Goal: the biaxial strain in the (0001) plane at which the mean nearest-neighbour distance of SiGe2Sn (P6_3mc) reaches 2.4993 Å, within 0.0020 Å. Calculations use MACE-MPA-0 in MACE. The choice is limited to -1.6, -0.8, 0, +0.8 and +1.6 %. Runs at other settings are not possible.

First setting 0 %. The value comes out as 2.4833 Å. The result is too low. From physics, stretching a crystal usually moves its atoms apart. That points to +1.6 % as the next setting. +1.6 % gives 2.4994 Å.

The target was 2.4993 Å. This result is within the tolerance. No further runs are needed. Exactly 2.4993 Å corresponds to about +1.590 %, interpolated between runs.